I want to find the biaxial strain in the (001) plane at which Zn2TeS (P-4m2) has an elastic constant C11 of 114.0 GPa, within 0.8 GPa. For this, I run PBEsol calculations in Quantum ESPRESSO. I can run the calculations only at the following settings: -1.5, 0, +1.5 and +3 %.

At 0 %, the first calculation yields 108.8 GPa. This is too low. With only one run, I cannot tell which way to go, so I try +1.5 % next. It gives 103.5 GPa.

Drawing a straight line through the last two runs puts the target at roughly -1.5 %. I take -1.5 %, the nearest available, and get 114.5 GPa. The result lies within the tolerance. I end the search after three runs.

All runs described so far are summarized below in the order in which I carried them out.

```
strain (%)  C11 (GPa)
0               108.8
1.5             103.5
-1.5            114.5
```